**CdSe (wurtzite): transverse strain as controlled by strain along [1-100] under uniaxial stress**

The aim is to find the strain along [1-100] under uniaxial stress at which CdSe (wurtzite) has a transverse strain of 0.437 % (tolerance 0.090 %). Calculations were run with r2SCAN in the unnamed code. The available settings are limited to -2.4, -1.2, +1.2 and +2.4 %.

Starting at −2.4 %, the value obtained is 0.866 %. The value so far is too high. Since a crystal that is stretched in one direction usually shrinks across it, the next run used −1.2 %, which gave 0.433 %.

As this is close enough to the target of 0.437 %, no further runs were needed. For exactly 0.437 %, interpolation between runs gives a setting of about −1.21 %.